This search uses SevenNet-0 in SevenNet 0.13.0 to find out at which strain along [11-20] under uniaxial stress the volume per atom of Zn2SeS (P3m1) comes to 21.99 Å³, within 0.01 Å³. The available settings are limited to -1, 0, +1 and +2 %.

The first run, at +2 %, gives 22.07 Å³. 0 % comes next, because the value is too high and stretching a crystal usually gives it more volume. This run gives 21.92 Å³. By a linear estimate from the last two points, the target sits at about +0.9 %. The run at +1 %, the closest available, gives 22.00 Å³. That is within tolerance of the target, so the search stops here after three runs.